At which biaxial strain in the (001) plane does the strain normal to the plane of ScN (rock salt) come to -0.8 %, within 0.2 %? This was determined from PET-OMat-S calculations in UPET. Within this study, runs can be made at -3, -1.5, +1.5 and +3 % and at no other setting.

Starting from -1.5 %, we obtain 0.9 %. At this stage the result was too high. It is known that a crystal that is stretched in a plane usually gets thinner across it, so +1.5 % was chosen next, giving -0.8 %. Since this result is within the tolerance, no further runs were needed. In total, the search took two runs.